Finding the biaxial strain in the (010) plane at which Zn2CdHgS4 (Cm) attains a chosen mean nearest-neighbour distance

I sought the biaxial strain in the (010) plane at which the mean nearest-neighbour distance of Zn2CdHgS4 (Cm) reaches 2.3779 Å within 0.0020 Å, using PET-OMat-S+D3(BJ) calculations in UPET. Calculations can be carried out only at the following settings: -3.6, -2.4, -1.2 and 0 %.

The first run, at 0 %, gave 2.3831 Å. Given that stretching a crystal usually moves its atoms apart, and that the value so far was too high, the appropriate next setting was -2.4 %. At this setting I found 2.3622 Å. The target lies between the results at -2.4 % and 0 %, so I next ran at -1.2 %, between the two, and obtained 2.3720 Å. No available setting reached the target. The neighbouring settings -1.2 % and 0 % gave results on either side of 2.3779 Å, but neither fell within the tolerance. The closer of the two was 0 %, with 2.3831 Å, and a linear interpolation between them places the target at about -0.6 %.

For reference, I give every run in the following table, in the order in which it was performed.

| strain (%) | mean nearest-neighbour distance (Å) |
|---|---|
| 0 | 2.3831 |
| -2.4 | 2.3622 |
| -1.2 | 2.3720 |